**SiC (zinc blende): the pressure that gives a chosen lattice parameter a**

The lattice parameter a of SiC (zinc blende) is to be brought to 4.340 Å, within 0.003 Å, by choosing the pressure. The calculations use Quantum ESPRESSO with PBE. Calculations can be done at 0, 3, 6 and 9 GPa and at no other setting.

At 0 GPa, the first run gives 4.379 Å. It is known that pressure usually shortens the lattice parameters. With the current value too high, the search continues at 6 GPa, which yields 4.340 Å. The result lies close enough to 4.340 Å, so the search stops after two runs.